Among 13 crystals of three elements, the aim is an isotopically pure lattice thermal conductivity at 300 K of 138 W/(m K) (tolerance 2 W/(m K)). Candidates are calculated one by one using PET-OMAD-S in UPET. Below, each candidate is given with its Debye temperature from prior calculations.

\begin{tabular}{lrr}
\hline
candidate & structure & elastic Debye temperature (K) \\
\hline
TiCoSb & half-Heusler & 399.23 \\
Ga5Sb4As & R3m & 244.16 \\
AlGa4P5 & I-4m2 & 414.90 \\
ScInN2 & P-4m2 & 390.54 \\
Al2GaN3 & P3m1 & 759.32 \\
CsLiTe & P4/nmm & 137.94 \\
Cd2TeS & P-4m2 & 177.24 \\
Cd2HgTe3 & P3m1 & 140.00 \\
GaCuO2 & R-3m & 448.16 \\
MgBe3Se4 & P-43m & 366.43 \\
Al4As3P & I-42m & 391.10 \\
ZnBe3Se4 & P-43m & 384.70 \\
YPO4 & I4\_1/amd & 569.30 \\
\hline
\end{tabular}

Prior data on crystals of three elements link a higher Debye temperature with a higher isotopically pure lattice thermal conductivity at 300 K in most cases. This relation directs the search.

We start with Al4As3P, which gives 41 W/(m K). The value is too low. Next comes Al2GaN3, with a higher Debye temperature of 759.32 K, giving 137 W/(m K). After two runs, this crystal is identified as the one sought.